This section seeks the biaxial strain in the (010) plane at which Ge2SiN4 (P2_1/m) attains a minimum direct gap of 2.451 eV, to within 0.040 eV, using PBEsol as implemented in VASP. Calculations are available only at 0, +1, +2 and +3 %, so the answer can be given only in terms of these settings.

A first calculation at +3 % gives a value of 2.150 eV. The opening run used a setting at the limit of the range, and its value turned out to be too low. This left only one side of the range open, so the search moved on to +1 %, where the value was 2.702 eV.

A linear estimate from the two latest runs gives about +1.9 % for the target, and the nearest available setting, +2 %, produces 2.438 eV. Since this agrees with the target of 2.451 eV within the tolerance, no further runs are needed.